**Finding a chosen formation energy among crystals of space group Cm that contain sulfur**

Question: which of 13 crystals of space group Cm that contain sulfur has a formation energy of -0.2372 eV/atom, within 0.0400 eV/atom? The formation energy is calculated for one candidate at a time, with PBE+D3(BJ) in VASP. The table below gives the volume per atom of the candidates as found in earlier calculations.

| candidate | volume per atom (Å³) |
|---|---|
| Bi2Sb2TeS5 | 26.00 |
| In4TeSeS2 | 29.55 |
| Nb3Se5S | 20.57 |
| AlGa4InSe3S3 | 23.68 |
| HfPt2TeSeS4 | 21.01 |
| Sb4Te2Se3S | 27.59 |
| Se7S | 22.80 |
| Mo2Se3S | 19.10 |
| VWMo2S3O5 | 13.76 |
| Bi3SbTe3Se2S | 30.08 |
| ZrHf3Te4S4 | 25.57 |
| TiSnSe3S | 22.95 |
| W2MoSe2S4 | 18.11 |

Earlier results for crystals of space group Cm that contain sulfur show that those with a larger volume per atom mostly have a higher formation energy. This guides the choice. First candidate: Bi2Sb2TeS5, with a formation energy of -0.3700 eV/atom. The result is below target. Next comes Sb4Te2Se3S, whose volume per atom is larger at 27.59 Å³, and it gives -0.2125 eV/atom. Match found. The search ends with this crystal.